At which pressure does the mean nearest-neighbour distance of HgGeO3 (R32) reach 1.998 Å, within 0.002 Å? Calculations with PET-OMat-S in UPET answer this. Runs are possible only at 0, 3, 6 and 12 GPa.

We begin at 0 GPa and get 2.016 Å. The current value is too high. Physics tells us that pressure usually brings the atoms closer together. This points to 6 GPa, which gives 1.994 Å. Between 0 GPa and 6 GPa the target is crossed. The next setting is 3 GPa. It gives 2.004 Å. The search ends without a match. 1.998 Å falls between the results of the neighbouring settings 3 GPa and 6 GPa, but neither is within the tolerance. The closest is 6 GPa, at 1.994 Å. Interpolating in a straight line gives about 4.8 GPa.